Among 12 crystals of four elements, a crystal with a density of 5.390 g/cm³ (tolerance 0.200 g/cm³) was sought. Each candidate was calculated in turn with SevenNet-l3i5 in SevenNet. The mean atomic mass of each candidate was already known and is listed below.

```
candidate   structure  mean atomic mass (u)
Ge2BiSbTe5         P1                123.78
YAlBN3           P3m1                 28.12
AlGaIn2As4        R3m                 78.25
NbSi4Ge6Sn       C222                 63.31
Al2InCuO4       P-6m2                 37.04
Zr2Fe2AsI         R3m                 82.66
CrMoTeO9         Amm2                 34.96
GaB3Sb2As2       P3m1                 61.94
Ga2SiGeO7          Cm                 32.01
Hf2SnPbO6      P4/mmm                 77.89
Ba3ZrSn2O9     P4/mmm                 58.98
TaNb2CO2           Cm                 68.46
```

Previous results for crystals of four elements had shown that a higher mean atomic mass was mostly accompanied by a higher density, and the next pick was based on this.

1. CrMoTeO9 was calculated first. Its density came out at 4.200 g/cm³.
2. Too low. The next candidate, Ba3ZrSn2O9, had a higher mean atomic mass (58.98 u) and gave 6.559 g/cm³.
3. Drawing a straight line through the last two points gave a mean atomic mass of about 47.08 u. Al2InCuO4, with 37.04 u, was nearest among those left and yielded 5.442 g/cm³.

This crystal fulfilled the target, 5.390 g/cm³, and the search ended after three runs.